Target: a transverse speed of sound of 3.376 km/s for GdScO3 (Pnma), tolerance 0.030 km/s. Variable: share of Gd replaced by Y. Calculations: SevenNet-l3i5+D3(BJ) in SevenNet. Calculations can be carried out for 0, 25, 50, 75 and 100 % only, and at no other setting.

The search starts at 100 %, which gives 3.945 km/s. The first run used an end setting of the range and the result was too high. Only settings on one side remain. The next run uses 50 %, which gives 3.622 km/s. The step was too small. Going further, to 25 %, gives 3.487 km/s. By a linear estimate, the target lies at about 4 %. Running at the nearest available setting, 0 %, gives 3.369 km/s. This satisfies the tolerance, so no further runs are needed. Total: four runs.